## Selecting from crystals of space group R-3m for a required elastic constant C11

Among 13 crystals of space group R-3m, we search for one whose elastic constant C11 is 101 GPa within 10 GPa. The candidates are calculated one by one with PET-OMat-S, using UPET. From earlier calculations, the mean nearest-neighbour distance of each candidate is already known. The values are listed below.

| candidate | mean nearest-neighbour distance (Å) |
|---|---|
| Hf3Mo2N5 | 2.2083 |
| AuIrTe2 | 2.6234 |
| Sn5Te3Se2 | 3.1161 |
| Zr5Al2C3 | 2.4431 |
| Pb5SeS4 | 3.0155 |
| Al2In2CoAu | 2.5511 |
| NiAgRu2 | 2.5850 |
| Nb5CN4 | 2.2130 |
| TaAgN2 | 2.1079 |
| CoRu4 | 2.6241 |
| NiRuGe4 | 2.5065 |
| Y4MgScOs2 | 3.0473 |
| Li2Al4NiPt | 2.5492 |

In crystals of space group R-3m, as earlier results show, the elastic constant C11 mostly decreases as the mean nearest-neighbour distance becomes larger. This served as our guide in the search. For NiAgRu2, the first candidate, the calculated elastic constant C11 is 368 GPa. Too high, so we move to a larger mean nearest-neighbour distance. The candidate Sn5Te3Se2 has 3.1161 Å and gives 66 GPa. A linear estimate from the last two results gives a mean nearest-neighbour distance of about 3.0545 Å. The closest remaining candidate is Y4MgScOs2, at 3.0473 Å. It gives 103 GPa. With 103 GPa, Y4MgScOs2 is within tolerance, so it is the answer. In total we needed three runs.